Calculations with PET-OMat-S (UPET) are used to find the strain along [001] under uniaxial stress that brings the volume per atom of TiMoSi4 (F222) to 13.919 Å³, within 0.020 Å³. Calculations are available only at the following settings: 0, +1.5, +3 and +4.5 %.

The first setting, 0 %, yields 13.812 Å³. It is known that stretching a crystal usually gives it more volume. As the value so far is too low, the search moves to +1.5 %, which gives 13.912 Å³. The target of 13.919 Å³ is thus reached within tolerance after two runs.